## A target mean nearest-neighbour distance among crystals that contain palladium

One at a time, 10 crystals that contain palladium are calculated with PBE in GPAW until one gives a mean nearest-neighbour distance of 2.7653 Å within 0.0100 Å.

For every candidate, mean atomic mass is known in advance:

| candidate | mean atomic mass (u) |
|---|---|
| Pd2SiGe (P2_1) | 78.4 |
| Cu3Pd (Cu3Au type) | 74.3 |
| NiCuPdSn (F-43m) | 86.8 |
| PdPt (I4_1/amd) | 150.8 |
| InFeAgPd (F-43m) | 96.2 |
| CaPd2Si2 (I4/mmm) | 61.8 |
| Cu2AuPdSn4 (Pmm2) | 113.2 |
| TiPdGe (P-62m) | 75.6 |
| PdPtGe2 (Pmn2_1) | 111.7 |
| Lu4MgZnPd2 (R-3m) | 125.3 |

Among crystals that contain palladium, a higher mean atomic mass has mostly gone with a larger mean nearest-neighbour distance in earlier results. The choice of candidates follows this trend. For PdPtGe2, the first candidate, the calculated mean nearest-neighbour distance is 2.5118 Å. Next is Lu4MgZnPd2, whose mean atomic mass of 125.3 u is higher. Its result is 2.9815 Å. Next comes Cu2AuPdSn4, whose mean atomic mass of 113.2 u is closest to the linear estimate of 119.0 u. Its result is 2.7096 Å. The search concluded without a match. Based on the results obtained and the rule guiding the selection, the desired crystal should have a mean atomic mass between 113.2 u and 125.3 u, yet none of the remaining untried candidates falls within this range. The closest computed value, 2.7096 Å, was found for Cu2AuPdSn4.